Using LDA in the unnamed code, we look for a crystal with a degree of spin polarisation near the Fermi level of 52 %, within 2 %, among 13 crystals that contain iron. The candidates are calculated one by one. Before these calculations, all structures were relaxed with PBEsol. The table below lists the mean atomic mass of each candidate, which is already known.

| candidate | structure | mean atomic mass (u) |
|---|---|---|
| Fe2Co3Cu3 | P4mm | 60 |
| Fe3CoPd3 | I4mm | 78 |
| FeCoNiPt | Pmmm | 92 |
| FeRuBi2O6 | P4/mmm | 67 |
| FeGe | P2_13 | 64 |
| Fe2Co3Ni3 | P4mm | 58 |
| MnFe2Ni5 | C222 | 58 |
| Fe2Co3Ag3 | P4mm | 77 |
| FeSn | P2_13 | 87 |
| Fe2Co3Au3 | P4mm | 110 |
| MnFeNi5Pt | Immm | 75 |
| FePb | P2_13 | 132 |
| Fe3CoNi3 | Imm2 | 58 |

Among crystals that contain iron, earlier results show the degree of spin polarisation near the Fermi level mostly rising with the mean atomic mass: a higher mean atomic mass usually means a higher degree of spin polarisation near the Fermi level. This guides the search. Starting with FePb, we get a degree of spin polarisation near the Fermi level of 65 %. That is too high, so the next candidate should have a lower mean atomic mass: Fe2Co3Au3, with 110 u. It gives 59 %. Drawing a straight line through the last two points, we expect the target at a mean atomic mass of about 84 u. We pick FeSn, whose mean atomic mass of 87 u is nearest, and get 69 %. The result for FeSn moved away from the target, against the rule of thumb. So the mean atomic mass is not all that counts. We continue the search. Since we are above the target, we move to a lower mean atomic mass and try Fe2Co3Cu3, with a mean atomic mass of 60 u. This gives 51 %. That meets the target of 52 % within the tolerance, so this is the crystal we wanted.